For YIr (CsCl type), we look for the share of Ir replaced by Ag at which the volume per atom equals 21.530 Å³ within 0.200 Å³. Each run uses PBEsol in Quantum ESPRESSO. Our calculations admit no settings other than 0, 33.3, 66.7 and 100 %.

A first calculation at 100 % returns 22.971 Å³. With the first run at the outermost setting and its value too high, all remaining settings lie on a single side. The calculation therefore continues with 66.7 %, which yields 21.518 Å³. This lies within the tolerance, and the search ends after two runs. The runs, interpolated, give 21.530 Å³ exactly at about 67.0 %.